# Biaxial strain in the (0001) plane as a control parameter for the volume per atom of Mn5Si3 (P6_3/mcm)

The volume per atom of Mn5Si3 (P6_3/mcm) was calculated with UPET at the PET-MAD-S 1.6 level for several values of the biaxial strain in the (0001) plane, until a value of 10.846 Å³ was reached within 0.010 Å³. Runs can be performed only at the settings -1, -0.5, 0, +0.5 and +1 %, and no intermediate values are accessible.

A first run at 0 % gave 10.884 Å³. The value obtained so far was too high. Since stretching a crystal usually gives it more volume, the search moved to -1 %, which gave 10.743 Å³. A straight line through the last two runs reaches the target at about -0.27 %. The nearest available setting, -0.5 %, gave 10.813 Å³. The search ends without a suitable setting. The target of 10.846 Å³ lies between the results for the neighbouring settings -0.5 % and 0 %, but neither of them is within the tolerance. The closest result, 10.813 Å³, is obtained with -0.5 %. Linear interpolation between the two results places the target at approximately -0.27 %.